# BaO2 (Pnma): pressure required for a given volume per atom

Problem: at which pressure does the volume per atom of BaO2 (Pnma) reach 16.08 Å³, within 0.06 Å³? Calculations with PET-MAD-S 1.6 in UPET answer this. Only the following settings are available for calculation: 0, 1.5, 3 and 4.5 GPa.

Starting at 0 GPa gives 16.60 Å³. The value so far is too high. Since pressure lowers the volume per atom, the next run uses 1.5 GPa. It gives 16.22 Å³. Since the last step fell short, 3 GPa is tried next. The result is 15.91 Å³. The search ends without a match. The neighbouring settings 1.5 GPa and 3 GPa give results on either side of 16.08 Å³, and both lie outside the tolerance. The nearer of the two is 1.5 GPa (16.22 Å³). Linear interpolation places the target at about 2.2 GPa.

The complete sequence of runs is given in the following table.

```
pressure (GPa)	volume per atom (Å³)
0	16.60
1.5	16.22
3	15.91
```